Among 10 crystals of four elements, a crystal with a Young's modulus of 201.4 GPa, within 7.0 GPa, was sought. Candidates were calculated one after another with SevenNet-0+D3(BJ) in SevenNet.

The volume per atom of each candidate was known from earlier calculations and is listed in the table below.

| candidate | structure | volume per atom (Å³) |
|---|---|---|
| La2ScAlO6 | C2/m | 12.05 |
| AlGa2InO6 | R3 | 10.21 |
| SrTaNO2 | P4mm | 13.36 |
| La2YCu3O6 | C2/m | 17.06 |
| RbKNiO2 | Cmcm | 21.11 |
| Bi3SbTe4S2 | Cm | 30.22 |
| LaScSb2O6 | R3m | 17.90 |
| Mg4SiSnO8 | F-43m | 10.46 |
| Sr2ZnBiP | P2_1/m | 30.29 |
| Y2TaNbO8 | P2 | 12.40 |

For crystals of four elements, earlier results showed that the Young's modulus was mostly lower where the volume per atom was larger. The search made use of this.

Calculation began with La2ScAlO6, whose Young's modulus came out at 163.3 GPa.

The result fell short of the target, and AlGa2InO6, whose volume per atom was 10.21 Å³, was chosen for its smaller volume per atom. It gave 211.2 GPa.

Following a straight line through the two latest results, the target lay at a volume per atom of about 10.59 Å³. Mg4SiSnO8, at 10.46 Å³, was the nearest of those left and gave 196.7 GPa.

The result matched the target of 201.4 GPa within the tolerance, so this crystal was the one sought.